### Tuning the band gap of SrHgPBr (Pmm2) through the strain along [010] under uniaxial stress

I ask at which strain along [010] under uniaxial stress the band gap of SrHgPBr (Pmm2) reaches 0.267 eV, within 0.004 eV, and answer this with LDA calculations in ABINIT 10.8.3. For the crystal structures, I relied on a prior relaxation performed with PBE+D3(BJ). I could only run calculations at -2, -1, 0, +1 and +2 %, so the answer is restricted to these settings.

My first run, at 0 %, gives 0.291 eV. The value lies above the target. With only one point I cannot tell the direction, so I try +1 % next and obtain 0.309 eV. From a linear estimate based on the last two runs, I expect the target near -1.3 %. I run the closest available setting, -1 %, and obtain 0.266 eV. The result agrees with 0.267 eV within the tolerance, which concluded the search. In total I made three runs.